The aim here is to find the biaxial strain in the (10-10) plane at which the density of PbSb2O6 (P-31m) comes to 6.78 g/cm³, within 0.01 g/cm³. Each step is an r2SCAN calculation run in the unnamed plane-wave code. Calculations are available only at 0, +0.8, +1.6 and +2.4 %, so the answer has to be one of these settings.

A first calculation at 0 % yields 6.85 g/cm³. The value so far is too high. Since stretching a crystal usually lowers its density, the next setting to try is +1.6 %, which gives 6.72 g/cm³. A straight line through the last two runs reaches the target at about +0.86 %. The nearest available setting is +0.8 %, which gives 6.78 g/cm³. The result is therefore acceptable and no further runs are needed.